## Search for a wanted Young's modulus among crystals of space group C2/m

We look for a crystal with a Young's modulus of 61 GPa, within 10 GPa, among 12 crystals of space group C2/m. Candidates are calculated one at a time with MACE-MPA-0, using MACE 0.3.16.

Earlier calculations give the volume per atom of each candidate, as listed below.

```
candidate     volume per atom (Å³)
Sr4ScNbSe8                    29.4
NiRu2                         13.0
Y6TaNbO14                     13.6
CoIr2Ru                       13.6
Ti2TaNbO8                     11.5
Co4NiPdGe2O8                  11.0
Ge4Te2SeS                     24.1
Sc3HfAl2Ga2                   18.8
Ge3SnTe2Se2                   26.0
Ba2LaAg5O6                    17.6
ScIn3Cu4O8                    14.1
Ti6C5                         11.2
```

Since earlier results for crystals of space group C2/m mostly pair a larger volume per atom with a lower Young's modulus, the volume per atom of each candidate serves as a guide to its Young's modulus. We start with Sr4ScNbSe8, which gives 48 GPa. This is too low, so the next candidate has a smaller volume per atom: Ge3SnTe2Se2, whose volume per atom is 26.0 Å³. It gives 66 GPa. This is the crystal the search was looking for.